Finding a target band gap among crystals of space group C2/c

The question was which of 9 crystals of space group C2/c had a band gap of 6.3 eV, within 0.3 eV. We calculated the band gap one candidate at a time, with mBJ in VASP 6.6.1. The crystal structures had been relaxed with PBEsol before these calculations. The mean atomic mass did not need calculating. It was known for all candidates, as follows.

\begin{tabular}{lr}
\hline
candidate & mean atomic mass (u) \\
\hline
YNbO4 & 40.97 \\
SbO2 & 51.25 \\
Li2CO3 & 12.31 \\
MgSiO3 & 20.08 \\
RbLiF2 & 32.60 \\
SbS2 & 61.96 \\
AlCuW2O8 & 48.85 \\
SbSe2 & 93.23 \\
V2O5 & 25.98 \\
\hline
\end{tabular}

Among crystals of space group C2/c, a higher mean atomic mass had mostly gone with a smaller band gap in earlier results. We used this to choose. The search began with RbLiF2, which gave 10.0 eV. The result was above the target. We chose SbS2, whose mean atomic mass was higher at 61.96 u. It gave 0.7 eV. The linear estimate gave a mean atomic mass of about 44.28 u. YNbO4, at 40.97 u, was the nearest candidate left. Its result was 4.4 eV. The target window for mean atomic mass was set at 32.60 u to 40.97 u. It followed from the earlier results and the rule that guided the search. No candidate left untried had a mean atomic mass inside it. The nearest value was YNbO4's, 4.4 eV. The search ended there.